**Finding a crystal with a chosen band gap among sheets that contain platinum**

Out of 13 sheets that contain platinum, I looked for one with a band gap of 0.21 eV, within 0.04 eV. Each candidate was calculated in turn using LDA in SIESTA 5.4.2. Values of the mean nearest-neighbour distance from earlier calculations are available for all the candidates and are listed in the table.

| candidate | form | mean nearest-neighbour distance (Å) |
|---|---|---|
| PtSnSe3S | single layer | 2.489 |
| PtS2 | 2 layers | 2.377 |
| HfPtTe2S2 | single layer | 2.518 |
| NbPtTe2S2 | single layer | 2.499 |
| PtSe2 | 2 layers | 2.515 |
| Pt3SnSe6S2 | single layer | 2.466 |
| Nb2Pt2Te4SeS3 | single layer | 2.519 |
| PtSeS | 2 layers | 2.417 |
| PtO2 | single layer | 2.016 |
| TiPtTe2Se2 | single layer | 2.544 |
| HfPtSe3S | single layer | 2.484 |
| NbPtTe2Se2 | single layer | 2.594 |
| PtTeSe | single layer | 2.600 |

For sheets that contain platinum, earlier results suggest that a larger mean nearest-neighbour distance usually goes with a smaller band gap. This trend helped to decide which candidate to try next.

For the first candidate, PtS2, the band gap is 0.61 eV.

Since the result is too high, I moved to PtSnSe3S, whose mean nearest-neighbour distance is larger at 2.489 Å, and this gives 0.71 eV.

The rule of thumb does not work for PtSnSe3S, whose result moved away from the target. The mean nearest-neighbour distance is evidently not the whole story, and the search goes on. Since the result is too high, I moved to PtTeSe, whose mean nearest-neighbour distance is larger at 2.600 Å, and this gives 0.00 eV.

The last two results give a linear estimate of about 2.567 Å for the mean nearest-neighbour distance. Among those left, TiPtTe2Se2 comes nearest at 2.544 Å, and its result is 0.00 eV.

Since the result is too low, I moved to PtSe2, whose mean nearest-neighbour distance is smaller at 2.515 Å, and this gives 0.21 eV.

This is close enough to 0.21 eV to meet the tolerance, so this crystal is the one that was wanted.